We look for the uniaxial strain along z at which MgTe (zinc blende) has a pressure of 0.70 GPa, within 0.04 GPa. The runs use LDA in the unnamed plane-wave code. Only the following settings are available for calculation: -3, -2.5, -2, -1.5, -1, +0.5, +1, +1.5, +2, +2.5 and +3 %.

A first calculation at +1 % returns -0.37 GPa.

The current result is too low. It is known that stretching a crystal lowers the pressure in it. The search therefore moves to -2 %, which yields 0.82 GPa.

Fitting a straight line to the last two runs gives roughly -1.70 %. The closest setting is -1.5 %, where the value is 0.61 GPa.

Between -2 % and -1.5 % there is no further setting, and the target 0.70 GPa falls between their results. Neither is within the tolerance. The best available setting is -1.5 %, which gives 0.61 GPa. Interpolating linearly gives an estimate of about -1.71 %.